Target: a density of 5.35 g/cm³ ± 0.01 g/cm³ for KLaZrTiO6 (P2/m). Setting varied: pressure. Method: PET-OMat-S in UPET. Runs are available only at 0, 1.5, 3, 4.5 and 6 GPa.

A first calculation at 0 GPa yields 5.17 g/cm³. The current value is too low, and pressure raises the density. This points to 3 GPa as the next setting. It gives 5.26 g/cm³.

From the last two runs, a straight line places the target at roughly 6.0 GPa, so the nearest available setting, 6 GPa, is run next and gives 5.35 g/cm³. The search is complete after three runs, since this value is within the tolerance.